At which biaxial strain in the (0001) plane does the strain normal to the plane of ScGeSbTe4 (R3m) reach -2.00 %, within 0.20 %? rVV10 calculations in the unnamed code are used to find out. Calculations are available only at -2, -1, +1 and +2 %.

Starting from -1 % gives 1.00 %. The value so far is too high. Since a crystal that is stretched in a plane usually gets thinner across it, the next run uses +2 %, which gives -1.95 %. This meets the target within the tolerance, which ends the search.